**Determination of the pressure that gives BaClF (P4/nmm) a specified effective hole mass**

The objective is an effective hole mass of 1.552 mₑ for BaClF (P4/nmm), to within 0.006 mₑ, by adjusting the pressure. Each run is an rSCAN calculation in Quantum ESPRESSO. The geometries were taken from an earlier relaxation with r2SCAN. Only the following settings can be evaluated: 0, 0.5, 1 and 2 GPa.

The starting point is 0 GPa. The result there is 1.618 mₑ. With the first run at the limit of the range giving too high a value, the remaining settings all lie on one side of it. Of these, 1 GPa is taken next. The result is 1.553 mₑ. The result agrees with the target of 1.552 mₑ within the tolerance, so no further runs are needed.